The aim is to find the biaxial strain in the (0001) plane at which Zr3Ge3N8 (R3) has a minimum direct gap of 1.22 eV, to within 0.01 eV. Each run uses PBEsol in VASP 6.6.1. The structures used here are those obtained by relaxation with PBE. Only the settings 0, +0.8, +1.6 and +2.4 % can be computed.

Starting at +0.8 %, the calculation returns 1.20 eV.
This is too low, and one run does not show which direction to take. A second run at +2.4 % gives 1.12 eV.
The last step went the wrong way. The next run is therefore at 0 %, on the other side, and gives 1.22 eV.
The search ends here, after three runs. The result is within the tolerance.